**A target mean nearest-neighbour distance among crystals that contain cadmium**

Which of 12 crystals that contain cadmium has a mean nearest-neighbour distance of 2.8273 Å, within 0.0300 Å? To answer this, MACE-MPA-0+D3(BJ) calculations are run in MACE on one candidate after another. The following table gives the mean atomic mass of each candidate, which is known beforehand.

| candidate | structure | mean atomic mass (u) |
|---|---|---|
| ZnCdO2 | P-4m2 | 52.45 |
| Cd3Se2S | Cmc2_1 | 87.87 |
| Cd4HgSe5 | P6_3mc | 104.51 |
| Mg2Cd6Te3Se4S | Cm | 90.86 |
| Cd4Pb2SeS5 | P3m1 | 91.94 |
| Cd8Te6SeS | Pmm2 | 110.99 |
| MnCdSe2 | Cm | 81.32 |
| MgCdSe2 | P-4m2 | 73.66 |
| CdSiO3 | R32 | 37.70 |
| ZnCdTeSe | R3m | 96.09 |
| Cd4Te3S | P-43m | 108.06 |
| MgCd2HgTe4 | Cm | 120.01 |

For crystals that contain cadmium, it is known from earlier results that the mean atomic mass and the mean nearest-neighbour distance mostly rise together: those with a higher mean atomic mass tend to have a larger mean nearest-neighbour distance. This served as a guide in choosing.

The first calculation is made for Cd8Te6SeS and gives 2.7153 Å. The value falls short of the target, and the search therefore moves to a higher mean atomic mass. For MgCd2HgTe4, with a mean atomic mass of 120.01 u, the result is 2.8078 Å. With this result the search is complete: this crystal is the one that was looked for, and it took two runs to find it.